Calculations with PBEsol in VASP are used to answer one question: at which share of Ag replaced by Na does AgBr (rock salt) reach an effective electron mass of 0.22 mₑ, within 0.01 mₑ? Not every setting can be computed. The runs are limited to 0, 50, 75 and 100 %.

Our first run is at 75 %. It yields 0.25 mₑ. We are above the target so far. To learn which way to go, we calculate at 0 % as well, which gives 0.18 mₑ. A straight line through the last two runs reaches the target at about 43 %. The nearest available setting is 50 %, which gives 0.22 mₑ. This is within the tolerance of the target, so the search ends after three runs.